## Searching among crystals of four elements for a chosen Debye temperature

We look for a crystal with a Debye temperature of 392 K, within 10 K, among 12 crystals of four elements. Each candidate is calculated separately with PBEsol, using VASP 6.6.1. Previous calculations supply the mean nearest-neighbour distance of all candidates, as shown in the table below.

```
candidate    structure  mean nearest-neighbour distance (Å)
Cs2CdS2O6         R-3m                                1.898
Ga4Sb2AsP        I-42m                                2.466
AlGaIn2O6           R3                                1.977
Ca2InAgSe4       I-42m                                2.660
Ba2Mg4Sb3As         Cm                                2.919
TaAlMoC          P-6m2                                2.293
MgZn3Si4O12         C2                                1.701
ScIn2Cu3O6        C2/m                                1.907
Al2AgAsSe2       I-4m2                                2.463
SrTaNiAs2        I-4m2                                2.652
AlGaCu2Se4         I-4                                2.397
Al2GaB3N6         P3m1                                1.660
```

Among crystals of four elements, a larger mean nearest-neighbour distance has mostly gone together with a lower Debye temperature in earlier results, and the search uses this as a guide.

For AlGaCu2Se4, the first candidate, the result is 288 K. As the result falls short of the target, we turn to a crystal with a smaller mean nearest-neighbour distance, namely AlGaIn2O6 (1.977 Å), which yields 539 K. A straight line through the last two results puts the target at a mean nearest-neighbour distance of about 2.223 Å. Of the candidates left, TaAlMoC (2.293 Å) comes nearest, and it gave 508 K. In total the search used three runs. By the results obtained and the rule that steered the choice of candidates, the crystal being sought should have a mean nearest-neighbour distance somewhere between 2.293 Å and 2.397 Å. Since none of the remaining candidates lies in this range, the search ends without finding one. Among the results, AlGaCu2Se4 came closest with 288 K.